The question here is the pressure at which Pd (fcc) attains a lattice parameter a of 3.8619 Å, within 0.0020 Å, and it is answered by calculations with PET-OMAD-S in UPET. Runs could be performed at 0, 2, 4, 6 and 8 GPa and at no other settings.

At 6 GPa, the first run yields 3.8388 Å. The value so far was too low. Since pressure usually shortens the lattice parameters, the next run moved to 2 GPa, which gave 3.8624 Å.

The result falls within the tolerance, which concluded the search. Between the runs, interpolation gives about 2.08 GPa as the point where 3.8619 Å is reached exactly.